Finding the biaxial strain in the (001) plane at which Ni2AuSn (P4/mmm) reaches a given density of states near the Fermi level

Using PBE in the unnamed plane-wave code, we search for the biaxial strain in the (001) plane at which the density of states near the Fermi level of Ni2AuSn (P4/mmm) lies within 0.003 states/eV per atom of 0.541 states/eV per atom. Runs are available only at 0, +1.2, +2.4 and +3.6 %, and no intermediate settings may be used.

A first calculation at 0 % yields 0.630 states/eV per atom.

With the first setting taken from one end of the range, the value it gives is too high, and so the search can only continue in one direction. Moving on to +2.4 %, we obtain 0.547 states/eV per atom.

The value moved the right way, though not far enough. A run further on, at +3.6 %, gives 0.533 states/eV per atom.

The target of 0.541 states/eV per atom falls between the results for +2.4 % and +3.6 %, two neighbouring settings, and neither of these results lies within the tolerance. The nearer is +2.4 %, at 0.547 states/eV per atom. If the result changed linearly between the two settings, the target would be reached at about +2.9 %.

The runs discussed so far are gathered here, listed in the order in which they were performed.

| strain (%) | DOS within 0.2 eV of the Fermi level (states/eV per atom) |
|---|---|
| 0 | 0.630 |
| 2.4 | 0.547 |
| 3.6 | 0.533 |